Matching a required minimum direct gap among crystals that contain oxygen

The task is to find, among 15 crystals that contain oxygen, one with a minimum direct gap of 0.726 eV within 0.100 eV. Candidates are calculated one by one with optB86b-vdW in VASP. Before these calculations, the structures had been relaxed with PBE+D3(BJ). The mean atomic mass of each candidate is already known:

```
candidate,structure,mean atomic mass (u)
SnO,Pmn2_1,67.4
AuHO,Aem2,71.3
RbNaCl2O8,R3m,25.6
NaNbSb2O6,P4mm,45.5
ZnWO4,C2/c,52.2
SnPbO2,P4/nmm,89.5
NbI2O,C2,90.7
RbNaBr2O8,R3m,33.0
MgH2O2,P-3m1,11.7
ZnCdSn2O4,P4/nmm,59.9
MgZnSn2O4,P4/nmm,48.9
RbNaI2O8,R3m,40.9
CaH2O2,P-3m1,14.8
AgNO2,Imm2,38.5
Ta2Mo2O11,R-3m,48.7
```

Among crystals that contain oxygen, a higher mean atomic mass has mostly gone with a smaller minimum direct gap in earlier results, and the search uses this as a guide.

First comes ZnWO4. Its minimum direct gap is 3.566 eV. The result is too high. A crystal with a higher mean atomic mass follows, NbI2O at 90.7 u, and gives 0.760 eV. The result lies within the tolerance, so this crystal is the one sought. The search took two runs.